The candidates are 12 crystals that contain bromine. The goal is a Debye temperature of 132.40 K, within 7.00 K. Each candidate is calculated separately with PBE in SIESTA.

For all candidates, the mean atomic mass is known in advance. It is listed in the following table.

```
candidate   structure  mean atomic mass (u)
K4HBr3          Pm-3m                 49.64
Cs4I3Br         Im-3m                124.03
K4H3Br          Pm-3m                 29.91
Mg4As2BrCl       P2/m                 45.30
Cs2InBiBr6      Fm-3m                106.90
Cs2InSbBr6      Fm-3m                 98.18
Li4I3Br         Pm-3m                 61.05
Ti4P2IBr        P-6m2                 57.53
Li4IBr3         Pm-3m                 49.30
SrCaAsBr       P4/mmm                 70.63
Tl3Br2Cl        P-6m2                134.73
CuAgBr2           R3m                 82.81
```

For crystals that contain bromine, earlier results show a trend. Where the mean atomic mass is higher, the Debye temperature is mostly lower. The choice of candidates follows this trend. The search starts with Mg4As2BrCl. The result is 292.87 K. This result is too high. The next candidate therefore has a higher mean atomic mass. It is Cs2InBiBr6, with a mean atomic mass of 106.90 u. Its result is 124.12 K. A straight line through the last two results puts the target at a mean atomic mass of about 103.88 u. Among the remaining candidates, Cs2InSbBr6 comes nearest, at 98.18 u. It gives 129.79 K. This value, 129.79 K for Cs2InSbBr6, lies within the tolerance. The search is complete after three runs.